# The biaxial strain in the (0001) plane at which MgBr2 (CdI2 type) has the wanted strain normal to the plane

I looked for the biaxial strain in the (0001) plane at which the strain normal to the plane of MgBr2 (CdI2 type) hits 0.6 % (tolerance 0.1 %), using PBE+D3(BJ) in VASP. Runs are only available at -1, -0.5, +0.5 and +1 %.

First run at −0.5 %, result 0.3 %. A crystal that is stretched in a plane usually gets thinner across it. With the current value too low, that points to −1 %, and the run there gives 0.6 %. That meets the target of 0.6 % within the tolerance, so no further runs are needed.